Which of these 10 crystals that contain tin has a density of 9.46 g/cm³, within 0.20 g/cm³? I answered this with PBEsol calculations in the unnamed code, one candidate after another. Each candidate is listed with its mean atomic mass, known beforehand.

<table>
<tr><th>candidate</th><th>structure</th><th>mean atomic mass (u)</th></tr>
<tr><td>GeSn2C</td><td>P-4m2</td><td>80.5</td></tr>
<tr><td>SnPb3O</td><td>Pm-3m</td><td>151.3</td></tr>
<tr><td>CoSn</td><td>CsCl type</td><td>88.8</td></tr>
<tr><td>SnCS4</td><td>C2/m</td><td>43.2</td></tr>
<tr><td>SnSeS</td><td>Imma</td><td>76.6</td></tr>
<tr><td>CaSn3Se3S</td><td>Pm-3m</td><td>83.1</td></tr>
<tr><td>NiCuPd2Sn4</td><td>C2/m</td><td>101.2</td></tr>
<tr><td>GeSn3C2</td><td>P3m1</td><td>75.5</td></tr>
<tr><td>Si4Ge2SnC3</td><td>P3m1</td><td>41.2</td></tr>
<tr><td>Cu2HgSnS4</td><td>I-4</td><td>71.8</td></tr>
</table>

The choice is guided by earlier results for crystals that contain tin, where a higher mean atomic mass has mostly come with a higher density.

The first candidate is Cu2HgSnS4, and its density comes out as 5.73 g/cm³.

Too low, so I move to a higher mean atomic mass and pick NiCuPd2Sn4 (101.2 u). The result is 9.04 g/cm³.

That is too low, so I take a crystal with a higher mean atomic mass: SnPb3O, with 151.3 u. It gives 10.05 g/cm³.

The search did not reach 9.46 g/cm³. Based on what I have computed and on the rule behind the search, the mean atomic mass should be somewhere between 101.2 u and 151.3 u. None of the untested candidates lies in that range. My closest result is 9.04 g/cm³, which I obtained for NiCuPd2Sn4.